Picking a crystal by volume per atom among crystals of space group Fm-3m

The question is which of 10 crystals of space group Fm-3m has a volume per atom of 14.66 Å³, within 0.10 Å³. I calculated the volume per atom with MACE-MPA-0+D3(BJ) in MACE, one candidate at a time.

The mean atomic mass is already known for every candidate:

| candidate | mean atomic mass (u) |
|---|---|
| Cs2SnI6 | 127 |
| Sr2LaNbO6 | 50 |
| Sr2TiPbO6 | 53 |
| Ba2YbSbO6 | 67 |
| Ba2ZrHfO6 | 64 |
| Sr2HfPbO6 | 66 |
| SrMgTi2O6 | 30 |
| K2NaAlF6 | 24 |
| BaCaZr2O6 | 46 |
| Sr2ZrPbO6 | 57 |

For crystals of space group Fm-3m, earlier results suggest that those with a higher mean atomic mass mostly have a larger volume per atom too. That helps narrow down which candidate to try.

Sr2LaNbO6 comes first, at 16.05 Å³. Too high. Moving to a lower mean atomic mass, the next candidate is BaCaZr2O6 (46 u), which gives 14.68 Å³. It's within the tolerance, so this is the one. Total: two runs.